We have 10 crystals that contain boron and want one with a mean nearest-neighbour distance of 1.7619 Å, give or take 0.0300 Å. The mean nearest-neighbour distance is calculated with PET-OMAD-S, using UPET 0.3.1, for one crystal at a time. We do know one thing in advance: the mean atomic mass of each candidate, listed below.

```
candidate,structure,mean atomic mass (u)
Ir5B4,P6_3/mmc,112
AlB5Sb2N4,Cm,32
LaLuB12,Fm-3m,32
CaB6,Pm-3m,15
FeB4,Pnnm,20
BBr3,P6_3/m,63
B2SbAs,Cm,55
GaBSbAs,P3m1,69
B6PN5,P31m,14
AlB2N3,I-4m2,15
```

Among crystals that contain boron, a higher mean atomic mass has mostly gone with a larger mean nearest-neighbour distance in earlier results. This tells us where to look first.

We start with Ir5B4. Its mean nearest-neighbour distance is 2.1317 Å. Since we are above the target, we move to a lower mean atomic mass. The candidate is BBr3 (63 u), and it gives 2.3350 Å. With BBr3, the result moved away from the target although the mean atomic mass pointed the other way. We take this into account and go on. Since we are above the target, we move to a lower mean atomic mass. The candidate is B6PN5 (14 u), and it gives 1.6118 Å. Drawing a straight line through the two latest results, we expect the target at a mean atomic mass of about 24 u. We take FeB4, at 20 u, and obtain 1.7571 Å. That is within the tolerance, so this crystal is the one we wanted.